### Screening crystals of four elements by estimated Vickers hardness

Goal: an estimated Vickers hardness of 3.86 GPa, within 0.08 GPa, among 11 crystals of four elements. The estimated Vickers hardness comes from PET-OMat-S calculations in UPET 0.3.1, one candidate at a time.

The following table shows the bulk modulus of the candidates, as obtained in earlier calculations.

```
candidate    structure  bulk modulus (GPa)
Ga6Sb3As2P        P3m1               51.50
AlGaSbAs          P3m1               54.01
Ga6Sb3As2P          Pm               51.61
Al5Sb2As2P         R3m               59.72
AlIn4As3P2         R3m               54.32
In4SbAsP2        I-42m               48.30
Al2GaSbP2           Cm               66.08
Al4SbAsP2         Pmm2               67.84
Ga5InAs3P3        P31m               62.35
Al3GaInSb5          Pm               43.75
Ga3In3Sb5As         Cm               41.21
```

For crystals of four elements, earlier results suggest that a higher bulk modulus mostly goes with a higher estimated Vickers hardness, and the choice of candidates follows this. First candidate: Al5Sb2As2P, with an estimated Vickers hardness of 5.13 GPa. Since the value is too high, a lower bulk modulus is needed. In4SbAsP2 has 48.30 GPa and gives 3.73 GPa. The last two results, on a straight line, call for a bulk modulus near 49.36 GPa. Ga6Sb3As2P (P3m1) comes closest with 51.50 GPa and gives 4.76 GPa. Summary after three runs: the search found no crystal. With 3.86 GPa as the target, the search rule and the results in hand place the wanted bulk modulus between 48.30 GPa and 51.50 GPa, and no remaining candidate has a value there. The closest result was 3.73 GPa, for In4SbAsP2.